Finding the share of S replaced by N that gives ScS (rock salt) a target volume per atom

The task is to find the share of S replaced by N that gives ScS (rock salt) a volume per atom of 17.04 Å³, to within 0.30 Å³. The runs use PBEsol in VASP 6.6.1. Calculations are available only at the following settings: 0, 25, 50, 75 and 100 %.

A first calculation at 50 % yields 14.20 Å³. Since the result is too low and one run cannot tell the direction, a second run follows at 0 %. It gives 17.09 Å³. The target is reached at 0 %, with 17.09 Å³, after two runs.